Screening crystals that contain yttrium by band gap

To find a crystal with a band gap of 2.69 eV (within 0.10 eV) among 12 crystals that contain yttrium, I ran WC calculations in FLEUR, one candidate after another. The crystal structures themselves come from an earlier relaxation with r2SCAN. For guidance, the table below gives the known mean atomic mass of each candidate.

| candidate | structure | mean atomic mass (u) |
|---|---|---|
| YScIn2N4 | P2/m | 52.44 |
| LaYAl2O6 | P-3m1 | 37.78 |
| YPt3 | Cu3Au type | 168.54 |
| Y3MgO | Pm-3m | 61.40 |
| Y3NbO7 | Cmmm | 42.87 |
| YSc5N6 | P-3m1 | 33.14 |
| YAl | CsCl type | 57.94 |
| YScInN3 | C2/m | 48.45 |
| YTaNi2Sn2 | R3m | 104.11 |
| YAlO3 | Imma | 32.78 |
| Li2YSbSe4 | P2/m | 67.55 |
| YSc2InN4 | I-4m2 | 43.71 |

Within crystals that contain yttrium, earlier results point to a smaller band gap for those with a higher mean atomic mass in most cases, so I used that as a guide. Li2YSbSe4 was calculated first and gave a band gap of 1.05 eV. With the result too low, I turned to YAlO3, which has a lower mean atomic mass (32.78 u), and obtained 4.31 eV. A straight line through the last two results puts the target at a mean atomic mass of about 50.06 u. Of those left, YScInN3 comes nearest with 48.45 u, and it gave 1.08 eV. A linear estimate based on the last two runs points to a mean atomic mass of about 40.64 u, so I took Y3NbO7, whose mean atomic mass of 42.87 u is the nearest remaining. It gave 2.75 eV. So this is the crystal in question, and the search ended after four runs.